### Selecting from sheets that contain nitrogen by energy above the bulk

Using PBE+D3(BJ) in GPAW 26.7.0, we calculate the energy above the bulk of 14 sheets that contain nitrogen one at a time until we find one that reaches 0.24 J/m² within 0.01 J/m². Before starting, we list the mean nearest-neighbour distance of each candidate, which is known from earlier calculations.

| candidate | form | mean nearest-neighbour distance (Å) |
|---|---|---|
| ZrBrN | single layer | 2.3871 |
| Ta2PdBr3N3 | single layer | 2.1444 |
| NbBrN | single layer | 2.2800 |
| ZrSnN2Cl2 | 2 layers | 2.3116 |
| In2NCl | single layer | 2.1985 |
| HfTiN2Cl2 | single layer | 2.2087 |
| NbAlBr2N2 | single layer | 2.1897 |
| ZrHfN2Cl2 | single layer | 2.3235 |
| B4PN3 | 3 layers | 1.5127 |
| TiBrN | single layer | 2.2022 |
| ZrTiI2N2 | 2 layers | 2.3368 |
| HfNCl | single layer | 2.2869 |
| Zn2NCl | 2 layers | 2.0551 |
| TiIN | single layer | 2.2751 |

Since earlier results for sheets that contain nitrogen mostly pair a larger mean nearest-neighbour distance with a lower energy above the bulk, we can use the mean nearest-neighbour distance to steer the search among these candidates.

The search opens with NbBrN, whose calculated energy above the bulk is 0.53 J/m². Since the result is too high, ZrBrN comes next. Its mean nearest-neighbour distance of 2.3871 Å is larger. The calculation gives 0.25 J/m². That falls within the tolerance, so the search ends here with this crystal after two runs.